Our question is simple to state: what biaxial strain in the (0001) plane brings the mean nearest-neighbour distance of AlGa2InO6 (R3) to 1.952 Å, to within 0.003 Å? Calculations with PBEsol in VASP will tell us. Runs are available at -2.4, -1.2, 0, +1.2 and +2.4 % and at no other settings.

We start at 0 % and get 1.936 Å.

The result is too low, and stretching a crystal usually moves its atoms apart. Following that, we choose +1.2 % for the next run and obtain 1.950 Å.

That result is close enough to 1.952 Å, and we can stop.